**Searching over the biaxial strain in the (001) plane for a target strain normal to the plane in Al2NiRu (P4/mmm)**

Here the aim is to adjust the biaxial strain in the (001) plane until the strain normal to the plane of Al2NiRu (P4/mmm) comes within 0.2 % of 2.7 %. Each run is a calculation with PBE in VASP 6.6.1. In the present case, a calculation can be run at -3, -1.5, +1.5 and +3 % only.

The first run, at −1.5 %, gives 1.2 %.

The current value is too low. From physics we expect the following: a crystal that is stretched in a plane usually gets thinner across it. Following this, we continue with −3 % and obtain 2.6 %.

Since this value is close enough to the target of 2.7 %, the search is complete. It took two runs.